### Finding the strain along [001] under uniaxial stress that gives Mn2Fe2N (Cmmm) a desired maximum atomic spin moment

We next determine the strain along [001] under uniaxial stress that gives Mn2Fe2N (Cmmm) a maximum atomic spin moment of 1.87 μB, within 0.01 μB, through a series of PBEsol calculations in VASP. Runs are available at -2.25, -1.5, -0.75 and 0 % and at no other settings.

Our first calculation was done at 0 %. It yields 1.99 μB. Because the first run was already at a limit of the range and came out too high, the remaining choices all fall on one side. -0.75 % was next in line and produced 1.96 μB. The direction was right, but the step was too small. A run at -2.25 % gives 1.86 μB. That result lies within the tolerance, and no further runs were needed. The search took three runs in total.